### Finding the strain along [110] under uniaxial stress that gives ZrN (rock salt) a chosen product of resistivity and mean free path

In this example we search for a value of the strain along [110] under uniaxial stress. At that value, the product of resistivity and mean free path of ZrN (rock salt) should be 6.639 ×10⁻¹⁶ Ω m², give or take 0.005 ×10⁻¹⁶ Ω m². We use PBEsol in GPAW for every run. Only the following settings can be chosen for a run: 0, +0.5, +1 and +1.5 %.

We begin at 0 %. The first run gives 6.532 ×10⁻¹⁶ Ω m². A result that is too low at the outermost setting leaves only one direction open. The subsequent run therefore used +0.5 %, for which the value was 6.573 ×10⁻¹⁶ Ω m².

A linear estimate from the last two runs points to about +1.30 %. We cannot use that exact value. The closest setting is +1.5 %, and it gives 6.641 ×10⁻¹⁶ Ω m². The result is close enough to the target of 6.639 ×10⁻¹⁶ Ω m². We can stop the search now.